# Screening films with (110) faces that contain gold for a given work function

A work function of 4.813 eV, within 0.070 eV, is the target. The 13 candidates are films with (110) faces that contain gold, and each is calculated individually with PBE in VASP. For each candidate, the mean nearest-neighbour distance is available from earlier calculations. The table that follows gives these values.

```
candidate        crystal structure                     film  mean nearest-neighbour distance (Å)
NbAu(110)                        –   9 Å, Au at the surface                                 2.79
InAu(110)                   P4/mmm                    5.3 Å                                 2.98
CuAu(110)                        –  10 Å, Au at the surface                                 2.71
AgAu(110)                   P4/mmm                    4.1 Å                                 2.87
Au(110)                        bcc                   11.7 Å                                 2.85
MgAu(110)                CsCl type                   14.0 Å                                 2.84
ZnAu(110)                CsCl type                    9.0 Å                                 2.74
NiAu2Pd(110)                P4/mmm                    6.2 Å                                 2.66
Ni2AuIr(110)                  Pmmm                    6.5 Å                                 2.55
CdAuSb(110)           half-Heusler                    7.1 Å                                 2.80
InAgAu2Sn2(110)                  –   9 Å, Ag at the surface                                 2.81
YAu(110)                 CsCl type                    5.1 Å                                 2.93
LuAu(110)                CsCl type                   10.0 Å                                 2.97
```

For films with (110) faces that contain gold, earlier results link mean nearest-neighbour distance and work function. Those with a larger mean nearest-neighbour distance mostly have a smaller work function. This relation guides the choice.

The first calculation is for MgAu(110). It yields a work function of 4.150 eV.

Being below the target, this calls for a candidate with a smaller mean nearest-neighbour distance. CuAu(110), at 2.71 Å, gives 4.754 eV.

The target was 4.813 eV, and this result lies within the tolerance. This crystal is therefore the one that was sought.